At which biaxial strain in the (001) plane does the mean nearest-neighbour distance of BaSrTi2O6 (P4mm) come to 2.0744 Å, within 0.0020 Å? Calculations with PET-MAD-S 1.6+D3(BJ), run in UPET, are used to answer this. The available settings are limited to -0.8, 0, +0.8 and +1.6 %.

A first run at 0 % gives 2.0839 Å. The value so far is too high. Since stretching a crystal usually moves its atoms apart, -0.8 % was run next. It gave 2.0734 Å. This is close enough to the target. The search was completed in two runs.